**Matching a target density of states near the Fermi level within a set of crystals that contain ruthenium**

Objective: one of 14 crystals that contain ruthenium with a density of states near the Fermi level of 0.77 states/eV per atom, to within 0.05 states/eV per atom. Method: LDA in GPAW 26.7.0, one candidate per run. The calculations used structures relaxed at the r2SCAN level. The candidates and their known mean atomic mass:

| candidate | structure | mean atomic mass (u) |
|---|---|---|
| K2NbRuO6 | Fm-3m | 37 |
| NiRu2 | P4/nmm | 87 |
| PtRu | WC type | 148 |
| TiTaNbRu3 | Amm2 | 104 |
| Pd3Ru | Cu3Au type | 105 |
| CoRu | NiAs type | 80 |
| Al4Ir2Ru2Mo | P3m1 | 88 |
| Ni2RuSi6 | P-3m1 | 43 |
| Sr2ZrRuO6 | I4/m | 46 |
| Nb3Ru4Mo | Pmmm | 97 |
| RuSn2 | I4/mcm | 113 |
| TaRu3 | Cu3Au type | 121 |
| NiRu3Si3Ge | Pm | 65 |
| V7Ru | I4/mmm | 57 |

The selection is guided by earlier results for crystals that contain ruthenium: in these, mean atomic mass and density of states near the Fermi level mostly increase together. Starting with PtRu, the density of states near the Fermi level is 1.39 states/eV per atom. This is above the target, so the next candidate has a lower mean atomic mass: TiTaNbRu3, with a mean atomic mass of 104 u. It gives 0.79 states/eV per atom. This crystal meets the criterion. The search ends after two runs.